Using CP2K with LDA, we go through 11 crystals that contain arsenic, one at a time, to find a longitudinal speed of sound of 7.0 km/s within 0.1 km/s.

For each candidate, the mean nearest-neighbour distance is known from earlier calculations and appears below.

| candidate | structure | mean nearest-neighbour distance (Å) |
|---|---|---|
| Al3As2P | I-4m2 | 2.4001 |
| GaIn2As3 | P3m1 | 2.5246 |
| GaInAsP | Pmm2 | 2.4338 |
| GaAl3As4 | P-43m | 2.4366 |
| Y2VAsO8 | I-4m2 | 1.7889 |
| Al2InAsP2 | I-4m2 | 2.4037 |
| ZrCoAs | half-Heusler | 2.4787 |
| Al3SbAsP | P3m1 | 2.4328 |
| GaAlAs2 | R3m | 2.4486 |
| GaIn3BiAs3 | Amm2 | 2.6068 |
| As4Te4SeS | P2/m | 2.7493 |

Earlier results for crystals that contain arsenic show that those with a larger mean nearest-neighbour distance mostly have a lower longitudinal speed of sound. We use this to guide the choice.

For GaInAsP, the first candidate, we obtain 4.9 km/s.

The value falls short, so we look for a smaller mean nearest-neighbour distance. Y2VAsO8 has 1.7889 Å and gives 6.9 km/s.

This crystal is the one we were looking for, and the search stops here.